Among 13 crystals that contain vanadium, I look for one whose formation energy is −0.4510 eV/atom within 0.1000 eV/atom. Each candidate gets its own PBEsol calculation in Quantum ESPRESSO. From earlier calculations I already have the mean nearest-neighbour distance for every candidate:

| candidate | mean nearest-neighbour distance (Å) |
|---|---|
| ZrVW2N2 (Amm2) | 2.0161 |
| Ti2V2Si3Ge (Pmm2) | 2.4991 |
| NbVCO (R3m) | 2.0824 |
| VBe2BO6 (R3) | 1.5082 |
| Ta2VN3 (P-62m) | 1.9917 |
| NbVN2 (P321) | 1.9948 |
| Ta2VWSi6Ge2 (I4mm) | 2.6177 |
| ZrHf2VO8 (Cmmm) | 1.9963 |
| V2O3 (R-3c) | 1.9480 |
| TiVGe2 (Pmmm) | 2.5604 |
| Nb4V2C3N3 (C2/m) | 2.1037 |
| YVO4 (I4_1/a) | 1.8237 |
| VGa2 (P6_222) | 2.5613 |

Earlier results for crystals that contain vanadium show that those with a larger mean nearest-neighbour distance mostly have a higher formation energy. I use this to choose the next candidate.

The search begins with NbVN2. Its formation energy is −1.2511 eV/atom. The result is below the target. Next is Nb4V2C3N3, with a larger mean nearest-neighbour distance of 2.1037 Å, which gives −0.8786 eV/atom. Below the target. A crystal with a larger mean nearest-neighbour distance comes next, Ti2V2Si3Ge with 2.4991 Å, giving −0.4418 eV/atom. The result lies within the tolerance, so this crystal is the one sought.